This entry searches 8 crystals of four elements for a Young's modulus of 239 GPa. A deviation of 6 GPa is accepted. Each candidate is calculated in turn with PET-OMat-S in UPET.

The mean nearest-neighbour distance of every candidate is known from earlier calculations. It is listed below.

```
candidate,mean nearest-neighbour distance (Å)
SrCdPCl (Pmm2),2.70
Fe2SbAsS2 (P2_1),2.28
ZnHgTeSe (Pmm2),2.62
Al4In2P5N (Cm),2.27
Zr2VPd3Si3 (Amm2),2.53
YMgAuPb (F-43m),3.13
CdHgTeS (P2),2.64
AlGa2AsN2 (Pm),2.02
```

For crystals of four elements, the mean nearest-neighbour distance and the Young's modulus tend to move in opposite directions. A larger mean nearest-neighbour distance usually means a lower Young's modulus. The search uses this pattern. Candidate one is Zr2VPd3Si3. The calculated value is 183 GPa. A result that is too low calls for a smaller mean nearest-neighbour distance. The candidate Fe2SbAsS2 has 2.28 Å. It yields 237 GPa. This crystal is the one that was looked for.